Choosing the biaxial strain in the (0001) plane that gives V2SiS2N2 (P-6m2) a target mean nearest-neighbour distance

In this exercise we ask at which biaxial strain in the (0001) plane the mean nearest-neighbour distance of V2SiS2N2 (P-6m2) reaches 2.052 Å, within 0.001 Å. We answer it with r2SCAN+rVV10 calculations in VASP. The available settings are limited to -2.4, -1.6, -0.8 and 0 %.

The first run, at 0 %, gives 2.071 Å. The value so far is too high. Since stretching a crystal usually moves its atoms apart, the next setting should be -0.8 %. It gives 2.061 Å. Using a linear estimate through the last two points gives about -1.52 %. The nearest setting is -1.6 %, and there the value is 2.051 Å. This is within the tolerance, so the search ends here.